Suppose we want a crystal with a Debye temperature of 451.69 K, give or take 20.00 K, among 13 crystals of space group I4/mmm. We calculate the Debye temperature of the candidates one by one with PBEsol, using VASP 6.6.1.

For each candidate, the mean nearest-neighbour distance is known from previous calculations. These values are collected here.

| candidate | mean nearest-neighbour distance (Å) |
|---|---|
| CaNi2Ge2 | 2.49 |
| CaRh2P2 | 2.45 |
| Al2Cu | 2.61 |
| SrRh2P2 | 2.51 |
| TaAl3 | 2.71 |
| Mg3Zn2Se5 | 2.67 |
| YAu2 | 2.97 |
| Ti2N2O | 1.88 |
| CuAgSn | 2.69 |
| Ti2VC3 | 2.09 |
| HfNb2CN2 | 2.20 |
| Zr2TiN3 | 2.17 |
| InCuPd2 | 2.72 |

To choose among the candidates, we relied on a trend seen in earlier results for crystals of space group I4/mmm: a larger mean nearest-neighbour distance mostly goes with a lower Debye temperature. We begin the search with InCuPd2 and obtain a Debye temperature of 300.79 K. The result is below the target. Following the rule of thumb, we turn to a smaller mean nearest-neighbour distance and try SrRh2P2 (2.51 Å), which gives 326.28 K. That is too low. The next candidate should have a smaller mean nearest-neighbour distance, so we choose CaRh2P2, with 2.45 Å, and obtain 462.00 K. That matches the target of 451.69 K, and so this crystal is the one sought. The search took three runs in total.